### Tuning the band gap of SrCaTaGaO6 (I-4) by biaxial strain in the (001) plane

Using r2SCAN in VASP, we search for the biaxial strain in the (001) plane at which SrCaTaGaO6 (I-4) has a band gap of 4.676 eV, to within 0.007 eV. Calculations are available only at 0, +1.2, +2.4 and +3.6 %.

At 0 %, the first calculation yields 4.716 eV. At the extreme setting the first result was too high, which leaves settings on one side only. The next run, at +1.2 %, gave 4.672 eV. The search ends at +1.2 %, where the result, 4.672 eV, agrees with 4.676 eV within the tolerance.